Which of these 12 crystals of space group Pm-3m has a mean nearest-neighbour distance of 2.11 Å, within 0.06 Å? We find out by calculating one candidate after another with PET-OMAD-S in UPET.

The mean atomic mass is known for all candidates. Here it is:

```
candidate  mean atomic mass (u)
Ba3MgS4                      71
Ca3GeN                       41
Sc4BiSb3                     94
Li8SO3                       11
CsK3I4                       95
Cr3GaN                       48
K3AgBr4                      68
Mg3PbSe4                     74
Ti3NbC4                      36
Sc3TlB                       70
CsRb3I4                     112
CsNa3I4                      89
```

Earlier results for crystals of space group Pm-3m show that those with a higher mean atomic mass mostly have a larger mean nearest-neighbour distance. That guides the choice here. First candidate: Mg3PbSe4. Its mean nearest-neighbour distance comes out at 2.84 Å. Too high. So next a crystal with a lower mean atomic mass: Ti3NbC4, whose mean atomic mass is 36 u. It gives 2.17 Å. That matches the target of 2.11 Å, so this crystal is the one, found after two runs.